For WMoTe4 (single layer), the electron affinity should come to 3.45 eV, within 0.02 eV. Calculations with HSE03 in VASP 6.6.1 determine the biaxial strain in its plane needed. The geometries come from an earlier relaxation with PBEsol. Calculations are available only at the following settings: -1.2, 0, +1.2 and +2.4 %.

The search begins at 0 %, with a result of 3.50 eV.

The value is above the target, but the direction is not yet known, so we try -1.2 %. This gives 3.46 eV.

The result is close enough to the target of 3.45 eV, and the search stops here.